**Tuning the density of TaC (P-62m): a search over biaxial strain in the (10-10) plane**

This entry records a search for the biaxial strain in the (10-10) plane that brings the density of TaC (P-62m) to 13.305 g/cm³, with a tolerance of 0.010 g/cm³. Each run uses r2SCAN in VASP. Calculations are available only at -3, -2, -1 and 0 %.

Starting at 0 %, the result is 13.167 g/cm³.

At this stage the result is too low. It is known that stretching a crystal usually lowers its density, so the search moved to -2 %, which gave 13.306 g/cm³.

As this is within the tolerance around the target, the search ends.

An interpolation between the runs puts the point of exactly 13.305 g/cm³ at roughly -1.99 %.